Here there are 8 crystals of space group P-3m1, and the goal is the one whose effective electron mass comes to 0.364 mₑ, within 0.009 mₑ. Each candidate is calculated separately with PW91, using SIESTA. Earlier calculations provide the minimum direct gap for all of the candidates, collected in this table:

| candidate | minimum direct gap (eV) |
|---|---|
| Y2InN3 | 1.9 |
| KAgCl2 | 2.8 |
| KAgBr2 | 2.5 |
| Na5LiF6 | 6.2 |
| K5LiF6 | 6.0 |
| CsAgCl2 | 2.8 |
| Mg3P2 | 1.7 |
| RbAgCl2 | 2.7 |

Among earlier results for crystals of space group P-3m1, those with a larger minimum direct gap mostly have a larger effective electron mass, so that is what guides the choice here.

The first candidate is KAgCl2, with an effective electron mass of 0.392 mₑ. We're above the target, so we pick KAgBr2, whose minimum direct gap of 2.5 eV is smaller. That gives 0.305 mₑ. Drawing a straight line through the last two points, the target should sit near a minimum direct gap of 2.7 eV. The closest remaining candidate is RbAgCl2, at 2.7 eV, which gives 0.372 mₑ. With that result, close to 0.364 mₑ, this crystal is the one the search was looking for.